Here 12 crystals of space group Cc are checked one at a time for a minimum direct gap of 3.412 eV, to within 0.100 eV, using PBE in VASP.

Earlier calculations give the mean nearest-neighbour distance for each candidate:

| candidate | mean nearest-neighbour distance (Å) |
|---|---|
| ZrSiN2O | 1.7396 |
| AlAgSeS | 2.3845 |
| SiGeSnSe6 | 2.3722 |
| SiGeSnO6 | 1.7348 |
| HfSiN2O | 1.7340 |
| SiGeSnTe6 | 2.6607 |
| Si2GeN4 | 1.7621 |
| HfCO4 | 1.5960 |
| TiSiO4 | 1.6906 |
| AlIn2As3 | 2.5463 |
| SiGeSnS6 | 2.2147 |
| AlGaO3 | 1.8041 |

In earlier results for crystals of space group Cc, the minimum direct gap was mostly smaller where the mean nearest-neighbour distance was larger. This helps decide which candidate to try. First up is AlIn2As3, with a minimum direct gap of 0.186 eV. The value falls short, so we pick TiSiO4, with a smaller mean nearest-neighbour distance of 1.6906 Å. Its result is 3.846 eV. The linear estimate is a mean nearest-neighbour distance of about 1.7921 Å. AlGaO3, whose mean nearest-neighbour distance is 1.8041 Å, comes nearest and gives 3.125 eV. By a linear estimate, the target needs a mean nearest-neighbour distance of about 1.7589 Å. Among the remaining crystals, Si2GeN4 is closest at 1.7621 Å. Its result is 3.322 eV. This is the crystal we were looking for, so the search stops here.